The aim is to find the biaxial strain in the (001) plane that gives Si3Sn (Fmm2) a mean nearest-neighbour distance of 2.4260 Å, to within 0.0007 Å. We run calculations with r2SCAN in GPAW to find it. The runs are limited to -0.5, 0, +0.5 and +1 %.

We begin with a run at 0 %. It gives 2.4209 Å.

The value so far is too low. We know that stretching a crystal usually moves its atoms apart. So the next run used +1 %. It gave 2.4284 Å.

A linear estimate from the last two runs gives about +0.68 %. The closest setting we have is +0.5 %. The run there gives 2.4247 Å.

The search ends without a match. The target is 2.4260 Å. The results for +0.5 % and +1 % lie on either side of it, but neither is close enough. The best is +0.5 %, which gave 2.4247 Å. Linear interpolation puts the target at about +0.68 %.